**Searching among crystals that contain yttrium for a target density**

The task is to find, among 10 crystals that contain yttrium, a crystal whose density is 12.576 g/cm³ to within 0.300 g/cm³. Candidates are computed one by one with optB88-vdW in CP2K.

As a guide, the following table lists the mean atomic mass of each candidate, which is known beforehand.

| candidate | structure | mean atomic mass (u) |
|---|---|---|
| YCd3 | Fm-3m | 106.5 |
| YAu2 | I4/mmm | 160.9 |
| YAu | CsCl type | 142.9 |
| LiYSi | P-62m | 41.3 |
| YAlInN3 | P3m1 | 45.5 |
| YTlSe2 | R-3m | 112.8 |
| YGa2N3 | Immm | 45.1 |
| YMg | CsCl type | 56.6 |
| Y2Ge2Te5 | P-3m1 | 106.8 |
| LuYF6 | Fm-3m | 47.2 |

The choice is guided by what earlier results show for crystals that contain yttrium, namely that a higher mean atomic mass mostly comes with a higher density.

1. We calculate YAu first and obtain 10.268 g/cm³.
2. The result lies below the target. We therefore move to YAu2, with a higher mean atomic mass of 160.9 u, and obtain 12.663 g/cm³.

Since the result lies within the tolerance, this is the crystal sought and no further candidates need checking.